Calculations with PET-OMAD-S in UPET are used to find the pressure that brings the elastic constant C12 of CoSi2 (fluorite) to 150.82 GPa, within 0.80 GPa. Calculations are available only at the following settings: 0, 1.5, 3 and 4.5 GPa.

The run at 0 GPa comes first and gives 152.78 GPa. A value that is too high at an extreme setting leaves one direction open. The search moves to 1.5 GPa, which gives 150.73 GPa. The target of 150.82 GPa is thus met within the tolerance, and the search stops here. Between the runs, an interpolated value of exactly 150.82 GPa lies at about 1.43 GPa.